At which pressure does Mg2Zn5O7 (R3m) reach a change in volume per atom of -5.75 %, within 0.40 %? We settle this with PBEsol calculations done in Quantum ESPRESSO. The setup allows runs at 4, 8, 12 and 16 GPa only, and nothing in between.

Our first calculation was done at 16 GPa. It gives -9.01 %. The first run already used the setting at the end of the range, and its value came out too low. Only settings on one side remain, so the next run used 8 GPa, which gave -5.02 %.

We now know the target falls between 8 GPa and 16 GPa. The run at 12 GPa, inside that range, gives -7.10 %. The search ends without a match. The target, -5.75 %, falls between the results for the neighbouring settings 8 GPa and 12 GPa, and both lie outside the tolerance. We report 8 GPa, with -5.02 %, as the closest. A linear interpolation suggests the target would be reached at about 9.4 GPa.